Using the unnamed code and r2SCAN, the longitudinal speed of sound is calculated for candidates from a set of 9 crystals of space group F-43m, one at a time, until a value within 0.2 km/s of 5.3 km/s is found. The following table gives the mean atomic mass of every candidate, which is available in advance.

| candidate | mean atomic mass (u) |
|---|---|
| TiNbRuMo | 84.4 |
| MgIn4HgS8 | 67.2 |
| TiSiO4 | 23.3 |
| Mg4HfSiO8 | 30.8 |
| Mg4SiSnO8 | 26.6 |
| TiTaRuW | 128.4 |
| Mg4SiGeO8 | 23.3 |
| NaLuRhSb | 105.7 |
| PtTeS | 118.2 |

Selection rule, valid for crystals of space group F-43m: a higher mean atomic mass mostly indicates a lower longitudinal speed of sound, according to earlier results. The first candidate is PtTeS. Its longitudinal speed of sound is 3.3 km/s. Below target. Selecting a lower mean atomic mass: MgIn4HgS8, mean atomic mass 67.2 u, result 4.7 km/s. Since the value falls short of the target, the search moves to a lower mean atomic mass. Mg4HfSiO8, at 30.8 u, gives 7.3 km/s. Outcome: no match. Expected range of mean atomic mass, derived from the results so far and the search rule: 30.8 u to 67.2 u. Untried candidates within this range: none. Closest computed value: 4.7 km/s, for MgIn4HgS8. Runs performed: three runs.